Goal: find, among 10 crystals of space group Immm, a crystal whose transverse speed of sound is 4.8 km/s give or take 0.2 km/s. Method: PET-MAD-S 1.6, code: UPET 0.3.1, one crystal per run.

Before starting, it helps to have the mean nearest-neighbour distance of each candidate at hand. These values come from earlier calculations:

\begin{tabular}{lr}
\hline
candidate & mean nearest-neighbour distance (Å) \\
\hline
CuAgAu2Sn2 & 2.75 \\
Hf2TaC3 & 2.26 \\
ZrHfB4 & 2.05 \\
YSc4N5 & 2.24 \\
Ti2NbN3 & 2.11 \\
Sc2InN3 & 2.24 \\
Al2CuAg2 & 2.65 \\
Rb2CdI3Cl & 3.08 \\
TiV2C3 & 2.08 \\
ZrTi4N5 & 2.13 \\
\hline
\end{tabular}

Among crystals of space group Immm, a larger mean nearest-neighbour distance mostly goes with a lower transverse speed of sound, according to earlier results. This tells us where to look first.

For Ti2NbN3, the first candidate, the transverse speed of sound is 4.5 km/s. To bring the value up we choose a smaller mean nearest-neighbour distance: ZrHfB4 has 2.05 Å and gives 4.8 km/s. This is within the tolerance, so the search ends with this crystal after two runs.